Locating a crystal with a set density among crystals of space group P3m1

Sought: one of 12 crystals of space group P3m1 with a density of 4.57 g/cm³, within 0.40 g/cm³. Candidates are calculated one at a time with r2SCAN in GPAW.

Known mean atomic mass of the candidates:

| candidate | mean atomic mass (u) |
|---|---|
| Pb2TeSe | 155 |
| InAuSb2 | 139 |
| Ga7InP8 | 53 |
| TiSi5C6 | 22 |
| MgGeAs2 | 62 |
| AlAuO2 | 64 |
| Ga2InP3 | 58 |
| In6SbAs5 | 99 |
| NiPt2Rh | 138 |
| Zn3HgSeS3 | 71 |
| AlGeP | 44 |
| InHgPt | 170 |

For crystals of space group P3m1, earlier results link a higher mean atomic mass to a higher density in most cases. The choice follows this rule. The first candidate is InHgPt, with a density of 12.76 g/cm³. This is too high, so the next candidate has a lower mean atomic mass: Zn3HgSeS3, with 71 u. It gives 5.47 g/cm³. Drawing a straight line through the two most recent results points to a mean atomic mass of roughly 59 u. Among the candidates left, Ga2InP3 lies closest, at 58 u, and its calculation returned 4.33 g/cm³. The result is within the tolerance. This crystal is the one sought, found after three runs.